Calculations with PBEsol in VASP serve to determine the biaxial strain in the (001) plane at which Ag5PS4I2 (Amm2) reaches a mean nearest-neighbour distance of 2.3583 Å, within 0.0010 Å. Calculations can be carried out only at the following settings: -1, 0, +1 and +2 %.

At 0 %, the first run gives 2.3641 Å. Physically, stretching a crystal usually moves its atoms apart. The value so far being too high, the next run uses -1 % and produces 2.3579 Å. The search is complete, since this value is within the tolerance.